This section searches 10 point defects in crystals that contain germanium for a substitution energy of 1.1 eV, within 0.1 eV. Each candidate is calculated in turn with PET-OMAD-S in UPET.

The table shows the change in volume per atom for each candidate. These values were obtained in earlier calculations.

| candidate | crystal structure | defect | change in volume (%) |
|---|---|---|---|
| AlGeP | P3m1 | Sn-doped, cell of 24 atoms | 1.999 |
| TiPdGe | P-62m | Sb-doped, cell of 27 atoms | 2.259 |
| Si8GeC7 | Pm | In-doped, cell of 32 atoms | 2.870 |
| WMo3Si4Ge4 | P4mm | Bi-doped, cell of 24 atoms | 4.093 |
| Si5Ge6Sn | Pmm2 | Bi-doped, cell of 24 atoms | 3.072 |
| Hf2Ge | I4/mcm | Ga-doped, cell of 24 atoms | 0.189 |
| TaWSi2Ge2 | Amm2 | Al-doped, cell of 36 atoms | 0.048 |
| Si5Ge7 | R3 | P-doped, cell of 24 atoms | −0.054 |
| Si6GeC5 | Cm | N-doped, cell of 24 atoms | −0.142 |
| Ge4Te2SeS | Pm | Bi-doped, cell of 32 atoms | 1.366 |

For point defects in crystals that contain germanium, earlier results link change in volume per atom and substitution energy. A higher value of one mostly comes with a higher value of the other. The choice of candidates follows this.

Bi-doped WMo3Si4Ge4 is calculated first. It gives 3.3 eV. Too high a value calls for a smaller change in volume per atom. The next candidate is Bi-doped Ge4Te2SeS, at 1.366 %. The result is 1.1 eV. The target of 1.1 eV is reached within the tolerance. This crystal is the answer, found after two runs.